Finding the right biaxial strain in the (001) plane for a target density in Pd (fcc)

For Pd (fcc), I searched for the biaxial strain in the (001) plane that sets its density to 11.887 g/cm³, within 0.006 g/cm³, using WC in Quantum ESPRESSO 7.5. Only the following settings could be computed: 0, +0.75, +1.5 and +2.25 %.

The first calculation, at 0 %, comes out at 12.003 g/cm³. So far the value was too high. It is well established that stretching a crystal usually lowers its density, so the next setting to try was +1.5 %, and it gave 11.921 g/cm³. Fitting a straight line to the last two runs points to about +2.12 %. The nearest setting, +2.25 %, gives 11.891 g/cm³. This is within the tolerance, so the search is over.